We want the strain along [1-100] under uniaxial stress at which SrGa2 (P6/mmm) has a volume per atom of 26.21 Å³. A deviation of up to 0.05 Å³ is acceptable. The calculations use optB88-vdW in CP2K. Runs are possible only at the settings -4.5, -3, -1.5 and 0 %.

We begin at 0 %. The result is 26.34 Å³.

The value so far is too high. We know that stretching a crystal usually gives it more volume. This tells us which side to search. The next setting is −1.5 %, and it gives 26.07 Å³.

The settings −1.5 % and 0 % are neighbours. The target 26.21 Å³ lies between their results. Neither result is within the tolerance, however. The closer of the two is 0 %, with 26.34 Å³. A straight line between the two results reaches the target at about −0.7 %.